**Locating the biaxial strain in the (0001) plane at which Al3Ga4P7 (R3m) reaches a target volume per atom**

Target: a volume per atom of 21.50 Å³ for Al3Ga4P7 (R3m), within 0.05 Å³. Variable: biaxial strain in the (0001) plane. Method: PBE in Quantum ESPRESSO. Runs are available only at -1, 0, +1 and +2 %.

At 0 % the result is 20.86 Å³. The value is too low. Since stretching a crystal usually gives it more volume, the next setting is +1 %, which gives 21.18 Å³. From a straight line through the two latest results, the target is expected near +2.0 %. At +2 %, the nearest setting available, the result is 21.50 Å³. The result lies within tolerance. Total: three runs.